For Sr (fcc), where does the mean nearest-neighbour distance hit 3.627 Å, to within 0.030 Å, as we vary the share of Sr replaced by La? We find out with PBEsol in Quantum ESPRESSO 7.5. Now, runs can be done at 0, 25, 50, 75 and 100 %, but not at any other setting.

The first run is at 75 %, and it comes out at 3.750 Å. That's above the target. Since one run can't tell us the direction, we add a run at 50 %, which gives 3.754 Å.

That step went the wrong way, so the next run is at 100 % on the other side, giving 3.642 Å. This lands close enough to 3.627 Å, so we are done after three runs.